## Solving for biaxial strain in the (001) plane at a prescribed mean nearest-neighbour distance of Hf2NiRu (P4/mmm)

Target: a mean nearest-neighbour distance of 2.757 Å within 0.001 Å for Hf2NiRu (P4/mmm). Variable: biaxial strain in the (001) plane. Calculations: PBEsol, VASP. Runs can be made only at -1, 0, +1 and +2 %.

Starting at -1 %: 2.731 Å. Result so far: too low. Known relation: stretching a crystal usually moves its atoms apart. Next setting accordingly: 0 %. Value: 2.740 Å.

Estimate (straight line, last two runs): +1.9 %. Available setting closest to it: +2 %, with 2.757 Å. This is within the tolerance, and the search ends.